From a set of 11 crystals that contain zinc, a crystal with a minimum direct gap of 0.6 eV, within 0.1 eV, is to be found by successive PBE calculations with GPAW 26.7.0. For each candidate, the volume per atom obtained in earlier calculations is summarised in the table below.

```
candidate     structure  volume per atom (Å³)
Cs2ZrZn3F12        R-3m                  17.8
MgTi2ZnO6            R3                  10.6
Zn4SeS3              Cm                  20.9
Zn5SnSe3S3         P3m1                  23.7
Cs2Zn3TeN2       P6/mmm                  31.3
ZnCd2Se3          I-4m2                  27.4
MgZn3O4              Pm                  12.3
MgZn2SeS2          P3m1                  22.3
Mg2ZnO3           P-3m1                   9.8
ZnAs               Pbca                  20.1
Zn3Cd3Te4Se2       P3m1                  30.5
```

For crystals that contain zinc, it is known from earlier results that the minimum direct gap is mostly smaller where the volume per atom is larger. This relation is applied when candidates are chosen.

For MgZn2SeS2, chosen as the starting candidate, the minimum direct gap is found to be 1.7 eV.

A larger volume per atom is sought next because the value is too high, and Zn3Cd3Te4Se2, with a volume per atom of 30.5 Å³, gives 0.2 eV.

From a straight line through the two most recent results, a volume per atom of about 28.3 Å³ is expected to meet the target. ZnCd2Se3 (27.4 Å³) comes closest among those left and gives 0.6 eV.

With this value, the target of 0.6 eV is reached, and this crystal was taken as the answer after three runs.